**Finding the biaxial strain in the (11-20) plane that gives YAgO2 (P6_3/mmc) the wanted minimum direct gap**

The task is to find the biaxial strain in the (11-20) plane at which the minimum direct gap of YAgO2 (P6_3/mmc) reaches 2.999 eV, within 0.007 eV. We answer this with PBE calculations in CP2K 2026.2. We did not relax the structures with the same method. They had already been relaxed with PBEsol. The settings we are able to run are -1.5, -1, -0.5 and 0 %, and no others.

Starting at −0.5 %, we obtain 2.985 eV. We are below the target and do not yet know which way to go, so we also run at −1.5 %. That gives 3.048 eV. Since the target falls between the runs at −1.5 % and −0.5 %, the next run is at −1 %, between the two. The result is 3.018 eV. Here the search runs out of settings. 2.999 eV lies between what −1 % and −0.5 % give, but both results are outside the tolerance. The nearer one comes from −0.5 %, with 2.985 eV. A straight line between the two results suggests about −0.71 % as the setting that would reach the target.

All runs from this page are collected below, in the order in which they were done.

| strain (%) | minimum direct gap (eV) |
|---|---|
| −0.5 | 2.985 |
| −1.5 | 3.048 |
| −1 | 3.018 |